Search among 9 crystals that contain boron for a density of 2.5 g/cm³, tolerance 0.4 g/cm³. Method: PBE+D3(BJ) in the unnamed code, one candidate per run.

The table lists the known mean atomic mass of each candidate.

```
candidate,structure,mean atomic mass (u)
TiB,zinc blende,29.34
ZrB2,P6/mmm,37.61
HfB2,P6/mmm,66.70
BN,Fmm2,12.41
PtB2,P6_3mc,72.23
HfB,rock salt,94.65
TiB2,P6/mmm,23.16
Re2B,P4/nmm,127.74
BN,R-3m,12.41
```

Earlier results for crystals that contain boron show that a higher mean atomic mass mostly goes with a higher density. This guides the choice.

Start: HfB, with a density of 11.4 g/cm³.

Above target. Next candidate: TiB, whose mean atomic mass is lower at 29.34 u. Result: 3.3 g/cm³.

By a straight line through the last two results, the target lies near 22.89 u in mean atomic mass. TiB2 is closest at 23.16 u. It gives 4.6 g/cm³.

For TiB2 the result moved away from the target. The mean atomic mass is a rough guide only. We continue. Since the result is above target, BN (Fmm2) is chosen for its lower mean atomic mass of 12.41 u. It gives 2.3 g/cm³.

This is the crystal that was looked for. The search ends after four runs.